The question here concerns PbSe (rock salt): what share of Se replaced by Te brings its volume per atom to 31.377 Å³, give or take 0.300 Å³? Calculations with PW91, carried out in GPAW, provide the answer. The calculations, however, can only be carried out at 0, 25, 50, 75 and 100 %, and at no other settings.

At 0 %, the initial run gives a value of 29.846 Å³.

The first run already used a setting at one end of the available range, and its value came out too low. Only settings on one side of it are therefore left to try, so the search moves on to 50 %, which gives 32.593 Å³.

If the last two results are joined by a straight line, the target falls at about 28 %. The closest setting on offer is 25 %, which gives 31.256 Å³.

With this result inside the tolerance, the search stops, having taken three runs in total.